For CoRh (WC type), I need the biaxial strain in the (0001) plane that brings the Fermi velocity to 3.851 ×10⁵ m/s, within 0.020 ×10⁵ m/s. The runs use MS2 in VASP. The structures were relaxed beforehand with PBEsol. My choice is limited to 0, +1, +2 and +3 %.

First run, at 0 %: 4.157 ×10⁵ m/s. I started at one end of the available settings and the value was too high. Every remaining setting lies on one side. With +1 % the value is 4.121 ×10⁵ m/s.

Closer, not there yet. I continue to +2 % and get 4.035 ×10⁵ m/s. Right way, too small a step. I try +3 %, which gives 3.843 ×10⁵ m/s. That is within the tolerance, so I stop here.

The runs described above, in the order they were made:

| strain (%) | mean Fermi velocity (×10⁵ m/s) |
|---|---|
| 0 | 4.157 |
| 1 | 4.121 |
| 2 | 4.035 |
| 3 | 3.843 |